Out of 9 crystals of four elements, the goal is one with an effective electron mass of 0.366 mₑ, within 0.020 mₑ. Candidates are calculated one after another with revPBE in VASP. The crystal structures were relaxed beforehand with PBEsol, not with the method used for these values.

The band gap of every candidate is available from previous calculations, listed below.

```
candidate  structure  band gap (eV)
HfSiGe2O8       Cmm2            2.4
LaLuSi2O7         C2            4.9
SiGe2SnO8       Cmm2            1.9
LaScSi2O7         C2            4.8
KYPdO3          Imm2            0.9
SrCaHf2O6     P4/mmm            3.8
AlGa2InO6         R3            2.8
HfZn2SiO6         R3            3.6
BaSrZr2O6       Imm2            3.6
```

Earlier results for crystals of four elements show that those with a larger band gap mostly have a larger effective electron mass. That is a useful guide when choosing the next candidate.

I started with SiGe2SnO8, which gives 0.260 mₑ. The result is below the target, so I moved to a crystal with a larger band gap, namely HfSiGe2O8 (2.4 eV). That gives 0.346 mₑ. So this crystal is the one, found after two runs.